At which biaxial strain in the (0001) plane does the minimum direct gap of MgSiO3 (R3c) reach 7.4 eV, within 0.1 eV? Calculations with PBE0@PBE in GPAW answer this. Geometries were relaxed with PBE in a preceding step. The available settings are -2.4, -1.2, 0, +1.2 and +2.4 %. Runs at other settings are not possible.

A first run at 0 % yields 7.8 eV. To find the direction from a result that is too high, a second run is made at +2.4 %, giving 7.1 eV. The last two runs give a linear estimate of about +1.4 %, so the next run is at +1.2 %, the nearest available setting. It gives 7.5 eV. The run at +1.2 % gives 7.5 eV, which meets the target of 7.4 eV. The search took three runs.